Target: an electronic permittivity of 5.781 for KNaZrN2 (P-4m2), within 0.005. To get there, the biaxial strain in the (100) plane is changed and each run is calculated in VASP with PBEsol. Runs can be done only at -2, -1, 0, +1 and +2 %.

Run 1, at +1 %, yields 5.794.

The value is above the target. To learn the direction, −1 % is tried next and gives 5.890.

That step made things worse, so the search turns round to +2 %. Result: 5.769.

Search ends without a match. +1 % and +2 % are adjacent settings, and 5.781 falls between their results. Neither is within the tolerance. The nearer one is +2 %, with 5.769. Linear interpolation puts the target at about +1.5 %.